There are 13 crystals that contain carbon to choose from. The aim is an elastic constant C44 of 44.4 GPa, within 7.0 GPa. Candidates are calculated one after the other with PBEsol in the unnamed code.

The table below gives the formation energy for each candidate. These values come from earlier calculations.

| candidate | structure | formation energy (eV/atom) |
|---|---|---|
| Mn2FeAs6C6 | P-31m | 1.359 |
| LuB2C2 | P4/mbm | -0.441 |
| HfTi3CN3 | P4mm | -1.668 |
| TiMoCN | P4mm | -0.807 |
| VSiC2 | P6_3mc | 0.104 |
| V2AlC | R-3m | -0.491 |
| HfTi2CN2 | P-3m1 | -1.591 |
| VWCN | P3m1 | -0.687 |
| Ti7VC4 | R3m | -0.685 |
| TaSiC2 | P6_3mc | 0.098 |
| HfTaC2 | P4/mmm | -0.864 |
| Zr2MoC2N | P3m1 | -0.851 |
| TiMoC | I4_1md | -0.452 |

Earlier results for crystals that contain carbon help here. In them, formation energy and elastic constant C44 mostly move in opposite directions. The choice of candidate follows from this.

The first crystal tried is HfTaC2. The result is 189.9 GPa. The value lies above the target. So the next candidate should have a higher formation energy. We take VSiC2, whose formation energy is 0.104 eV/atom. The result is 69.8 GPa. Since the result is too high, the next candidate has a higher formation energy. It is Mn2FeAs6C6, whose formation energy is 1.359 eV/atom. The calculation gives 7.9 GPa. The guiding rule and the results so far point to a formation energy between 0.104 eV/atom and 1.359 eV/atom. Among the untried candidates, none falls in this interval. The search therefore ends here. Of all the results, VSiC2's value of 69.8 GPa came closest.